# Crystals of three elements with a given effective hole mass

Which of 10 crystals of three elements has an effective hole mass of 2.7 mₑ, within 0.1 mₑ? The effective hole mass is calculated for one candidate at a time with WC in Quantum ESPRESSO 7.5.

The minimum direct gap of each candidate, known from earlier calculations, is listed below.

```
candidate                  minimum direct gap (eV)
LiTeH (Pmc2_1)                               1.799
ZnSiN2 (P3m1)                                0.691
HgPbSe2 (P3m1)                               0.517
TiSnO3 (cubic perovskite)                    1.068
InAlSb2 (P3m1)                               0.405
MgZn3O4 (Amm2)                               1.207
AgNO3 (R3m)                                  2.088
HfSiC2 (P6_3mc)                              0.995
LuScF6 (P-3m1)                               6.167
TiCoSb (half-Heusler)                        1.802
```

Among crystals of three elements, a larger minimum direct gap has mostly gone with a larger effective hole mass in earlier results. The choice of candidates follows this rule.

1. The first calculation, of TiCoSb, yields 0.7 mₑ.
2. Since the value is too low, LuScF6 follows, with its larger minimum direct gap of 6.167 eV. The result is 2.7 mₑ.

The search ends here, as this crystal fulfils the requirement.